The question is at which biaxial strain in its plane the band gap of BiTeI (single layer) reaches 1.417 eV, within 0.007 eV. We answer it with PBE calculations in VASP. Any run has to use one of -0.75, 0, +0.75 and +1.5 %. Settings in between are not available.

At 0 % the result is 1.512 eV. That is too high. One run does not tell us which way to go, so we try +1.5 % next and get 1.414 eV. That is inside the tolerance. No further runs are needed. Between the runs, a setting of about +1.454 % would hit 1.417 eV exactly.